The pressure at which LaAsO4 (I4_1/amd) reaches a given maximum zone-centre phonon frequency without LO shift

The question here is what pressure brings the maximum zone-centre phonon frequency without LO shift of LaAsO4 (I4_1/amd) to 848 cm⁻¹, within 5 cm⁻¹. Runs with PET-OMat-S+D3(BJ) in UPET are used to find it. The settings covered by the runs are 0, 4, 8, 12 and 16 GPa. No other settings can be checked with this data.

The search starts at 0 GPa, where the result is 823 cm⁻¹. The first run used a setting at one end of the available range, and its value came out too low. Only settings on one side of it remain, so the next run uses 8 GPa. It gives 877 cm⁻¹. The last two runs define a straight line that meets the target at about 3.7 GPa. The nearest setting available is 4 GPa, where the calculation gives 851 cm⁻¹. The result is within the tolerance, so the search stops here.